We look for the share of Zn replaced by Cd at which ZnO (zinc blende) has a volume per atom of 11.92 Å³, within 0.20 Å³, using r2SCAN in the unnamed plane-wave code. Keep in mind that runs can be done only at 0, 25, 50, 75 and 100 %.

The first run, at 75 %, gives 15.03 Å³. The result lies too high. A single run shows no direction, so we add one at 50 %, giving 13.86 Å³. A straight line through the two latest results hits the target at about 9 %. The closest setting is 0 %, with a result of 11.80 Å³. This result is close enough to 11.92 Å³, so we stop here.

For reference, here are all the runs in the order they were carried out.

```
share replaced (%)  volume per atom (Å³)
75                                 15.03
50                                 13.86
0                                  11.80
```